Using PBEsol in VASP, we look for the biaxial strain in the (100) plane that brings the maximum atomic spin moment of MnFeGe4 (I422) to 1.54 μB, within 0.01 μB. Runs are available at -2, -1, 0, +1 and +2 % and at no other setting, so the answer must be one of these.

We start with -1 % and obtain 1.32 μB. That is too low, and one run does not show which way to go, so we try +1 %. It gives 1.46 μB.

The last two runs, joined by a straight line, put the target at about +2.1 %. We take +2 % as the nearest setting and find 1.54 μB. This result meets the target within the tolerance, and the search ends.